Among 15 crystals that contain magnesium, I looked for one with a formation energy of -1.2605 eV/atom, within 0.0700 eV/atom, calculating one at a time with MACE-MPA-0 in MACE.

The table below collects the mean nearest-neighbour distance of the candidates from earlier calculations.

```json
[
  {"candidate": "Mg2FeH6", "structure": "Fm-3m", "mean nearest-neighbour distance (Å)": 1.7175},
  {"candidate": "CaMgPt3O8", "structure": "R3m", "mean nearest-neighbour distance (Å)": 2.0762},
  {"candidate": "CaMg2", "structure": "P6_3/mmc", "mean nearest-neighbour distance (Å)": 3.2652},
  {"candidate": "MgZnCd2Se4", "structure": "I-4", "mean nearest-neighbour distance (Å)": 2.5616},
  {"candidate": "Mg2SiSnP4", "structure": "C2", "mean nearest-neighbour distance (Å)": 2.3809},
  {"candidate": "Mg5ZnO6", "structure": "P2/m", "mean nearest-neighbour distance (Å)": 2.1230},
  {"candidate": "MgBi2O6", "structure": "P4_2/mnm", "mean nearest-neighbour distance (Å)": 2.1092},
  {"candidate": "MgSe", "structure": "NiAs type", "mean nearest-neighbour distance (Å)": 2.7620},
  {"candidate": "LiMg2P2", "structure": "I4/mmm", "mean nearest-neighbour distance (Å)": 2.6162},
  {"candidate": "Mg4CdTe4Se", "structure": "R-3m", "mean nearest-neighbour distance (Å)": 2.9392},
  {"candidate": "MgGeO3", "structure": "Cmcm", "mean nearest-neighbour distance (Å)": 1.9520},
  {"candidate": "MgZnO2", "structure": "Cmmm", "mean nearest-neighbour distance (Å)": 1.9680},
  {"candidate": "MgTiS3", "structure": "Cm", "mean nearest-neighbour distance (Å)": 2.3940},
  {"candidate": "MgCdSiGeO6", "structure": "R3", "mean nearest-neighbour distance (Å)": 1.8940},
  {"candidate": "Mg2Cd3O5", "structure": "Imm2", "mean nearest-neighbour distance (Å)": 2.0637}
]
```

The guide here was a trend from earlier results for crystals that contain magnesium, in which a larger mean nearest-neighbour distance mostly comes with a higher formation energy. I started with MgCdSiGeO6, which gave -2.1902 eV/atom. The value was below the target. Going to a larger mean nearest-neighbour distance meant MgTiS3, at 2.3940 Å, which gave -1.2343 eV/atom. That puts it within the tolerance, so I stopped the search with this crystal.